## Search among crystals that contain chlorine for a target density

This search looks among 10 crystals that contain chlorine for a density of 4.54 g/cm³, within 0.10 g/cm³, calculating one candidate at a time with r2SCAN+rVV10 in the unnamed code. Below, the known mean atomic mass is given for each candidate.

| candidate | structure | mean atomic mass (u) |
|---|---|---|
| Sc2CCl2 | P-3m1 | 34.56 |
| TeH5C9ClO | P-1 | 17.19 |
| Ba4Cl5F3 | Pm | 65.30 |
| Y2Bi2SbCl | P3m1 | 125.50 |
| Sr2SiN2Cl2 | C2/m | 43.18 |
| NiIClO8 | R3 | 31.73 |
| Tl2SnCl6 | Fm-3m | 82.24 |
| Sr5Br8Cl2 | P4/n | 76.55 |
| H5SeC9ClO | P-1 | 14.33 |
| CaMgCl4 | C2/m | 34.36 |

The choice is guided by earlier results for crystals that contain chlorine: those with a higher mean atomic mass mostly have a higher density. H5SeC9ClO is the first candidate. Its density is 2.13 g/cm³. Since the result is too low, Sr5Br8Cl2 is chosen for its higher mean atomic mass (76.55 u). It gives 4.20 g/cm³. From a linear estimate through the last two results, the target lies near a mean atomic mass of 86.77 u. The closest remaining candidate is Tl2SnCl6, at 82.24 u, giving 5.11 g/cm³. After three runs, no crystal matching the target of 4.54 g/cm³ was found. The results and the search rule place the required mean atomic mass between 76.55 u and 82.24 u. No remaining candidate lies in this interval. Closest so far: Sr5Br8Cl2, with 4.20 g/cm³.